The aim is to establish the share of S replaced by Se for which the lattice parameter a of WMoTeS3 (single layer) lies within 0.0050 Å of 3.2990 Å. To this end, runs at several settings were made with PBEsol in VASP. The available settings are restricted to 0, 33.3, 66.7 and 100 %, and no intermediate values can be computed.

At 33.3 %, the starting point, the result is 3.2639 Å. This is too low. Since a single run does not show in which direction to proceed, a second run is made at 0 %. It gives 3.2344 Å. Drawing a straight line through the two most recent results, one expects the target at roughly 73 %. At 66.7 %, the nearest setting to this, the value is 3.2987 Å. This result agrees with the target of 3.2990 Å within the tolerance, and the search ends after three runs.

A complete list of the runs, arranged in the order in which they were made, is given below.

```
share replaced (%)   a (Å)
33.3                3.2639
0                   3.2344
66.7                3.2987
```